## Matching a wanted effective hole mass within a set of crystals that contain tin

Among 9 crystals that contain tin, a crystal with an effective hole mass of 2.3 mₑ, within 0.1 mₑ, is sought. The candidates are calculated individually with PBEsol in the unnamed code.

The band gap of each candidate is known from earlier calculations and is listed below.

<table>
<tr><th>candidate</th><th>structure</th><th>band gap (eV)</th></tr>
<tr><td>ZrSiGeSnO8</td><td>P-1</td><td>2.4</td></tr>
<tr><td>CsSnF3</td><td>cubic perovskite</td><td>1.4</td></tr>
<tr><td>SnSiO4</td><td>Cmmm</td><td>2.1</td></tr>
<tr><td>Sn3O4</td><td>P4_2/mbc</td><td>1.4</td></tr>
<tr><td>Mg2GeSnAs3P</td><td>P1</td><td>0.8</td></tr>
<tr><td>GeSn3O8</td><td>C2/m</td><td>0.9</td></tr>
<tr><td>Ti2GeSnO8</td><td>Pmmm</td><td>1.4</td></tr>
<tr><td>SnC2O6</td><td>C222</td><td>2.3</td></tr>
<tr><td>Ge2SnN4</td><td>Imma</td><td>0.7</td></tr>
</table>

For crystals that contain tin, previous results indicate that the effective hole mass is mostly larger where the band gap is larger. The choice of candidates is guided accordingly. The first candidate is CsSnF3, with an effective hole mass of 0.2 mₑ. Being too low, the last result points to a larger band gap. SnC2O6, with 2.3 eV, is calculated next and gives 2.3 mₑ. Since the value is sufficiently close to the target of 2.3 mₑ, this is the crystal that was being looked for. The search required two runs.